The task was to identify which of 14 crystals of space group Cm has a band gap of 3.6 eV within 0.1 eV. The band gap was computed successively for individual candidates with PBEsol in CP2K. As a starting point, the table below lists the formation energy of each candidate as obtained in earlier calculations.

```
candidate   formation energy (eV/atom)
InAlSb2                        −0.0606
NiPt6IrSi8                     −0.7283
Cd2Hg2SeS3                     −0.4007
Ta3NbN4O4                      −2.0466
Si4Ge4PbC                       0.2875
LuScTa2O8                      −3.2362
ZnCd3Te4                       −0.3451
ScAl2GaN4                      −1.2669
TaW4Si7Ge3                     −0.2440
ScInN2                         −0.9274
Pt2Pb3SeS4                     −0.3527
Sc2AlGaN4                      −1.3652
YSc2AlN4                       −1.7427
KYHg2Cl8                       −1.3556
```

For crystals of space group Cm, earlier results indicate that the band gap is mostly smaller where the formation energy is higher. The search made use of this relation.

We began with ScInN2, for which the band gap is 0.8 eV. With the value below the target, the search moved to LuScTa2O8, a crystal with a lower formation energy (−3.2362 eV/atom), which gives 3.6 eV. This agrees with the target of 3.6 eV within the tolerance, so this crystal is the one sought, identified after two runs.